Here we have 10 crystals of space group R3m. We want one whose volume per atom is 28.869 Å³, give or take 0.600 Å³. The runs use PBE+D3(BJ) in SIESTA 5.4.2, one candidate at a time.

We start from the mean atomic mass, which is known for all candidates:

| candidate | mean atomic mass (u) |
|---|---|
| InBSbP | 69.59 |
| MgSnN2 | 42.76 |
| Al2In3Sb2As3 | 86.67 |
| In2BrN | 80.89 |
| GaInAs2 | 83.60 |
| MgS | 28.18 |
| GaInN2 | 53.14 |
| GaInSb2 | 107.02 |
| Al4In3As4P3 | 60.36 |
| GaInP2 | 61.62 |

We choose the next candidate with a rule from earlier results. For crystals of space group R3m, the volume per atom is mostly larger when the mean atomic mass is higher. Our first choice is InBSbP. The calculated volume per atom is 21.965 Å³. The value is below the target. Next comes GaInSb2, whose mean atomic mass is higher at 107.02 u. The result is 32.447 Å³. A linear estimate through the two most recent results gives a mean atomic mass of about 94.24 u. Of the candidates still available, Al2In3Sb2As3 lies nearest at 86.67 u, and its result is 29.108 Å³. The result is close enough to 28.869 Å³, and the search stops here.